The task is to find, among 10 crystals that contain silicon, one with an elastic constant C12 of 132 GPa, give or take 5 GPa. Each candidate is calculated in turn with PET-MAD-S 1.6 in UPET 0.3.1. The following table shows the volume per atom of each candidate. These values come from earlier calculations.

| candidate | structure | volume per atom (Å³) |
|---|---|---|
| Ti5SiN8 | R-3m | 10.46 |
| SiO2 | rutile | 7.79 |
| TaSi4Ge4C | R3m | 19.29 |
| ZrTaSi2 | R-3m | 17.95 |
| SiPbC2 | P6_3mc | 14.16 |
| Si5Sn3 | R3m | 25.39 |
| Si4Ge5Sn | I-4m2 | 22.74 |
| Si4Ge3SnC8 | R3m | 11.66 |
| Si5Ge6C | P3m1 | 19.70 |
| Si2CN | R-3m | 8.66 |

Past calculations on crystals that contain silicon point to a trend. A larger volume per atom mostly comes with a lower elastic constant C12. This guides the choice of candidates.

The search opens with ZrTaSi2. Its elastic constant C12 is 79 GPa.

That is too low, so the next candidate should have a smaller volume per atom. The choice is Si4Ge3SnC8, whose volume per atom is 11.66 Å³. It gives 92 GPa.

The result is too low. The next pick is SiO2, with a smaller volume per atom of 7.79 Å³. It returns 176 GPa.

A linear estimate from the last two results points to a volume per atom near 9.82 Å³. The closest remaining candidate is Ti5SiN8, with 10.46 Å³. Its result is 164 GPa.

What the search needed was a crystal with a volume per atom between 10.46 Å³ and 11.66 Å³. Both the results so far and the rule guiding the search point to that range. Among the candidates not yet tried, none lies inside it. Ti5SiN8 came nearest, with 164 GPa.